## Search over share of Os replaced by Ru for a target lattice parameter a of Os (hcp)

For Os (hcp), the question is which share of Os replaced by Ru gives a lattice parameter a of 2.7284 Å within 0.0020 Å. Each run is a PBE calculation in VASP. Calculations are available only at 0, 25, 50, 75 and 100 %.

A first calculation at 100 % yields 2.7210 Å.

A value below the target at the end of the range leaves only one direction open. The run with 50 % comes next and gives 2.7371 Å.

By linear estimate from the last two runs, the target lies near 77 %. The run at 75 %, the closest setting available, gives 2.7287 Å.

The result lies within the tolerance, and the search stops here.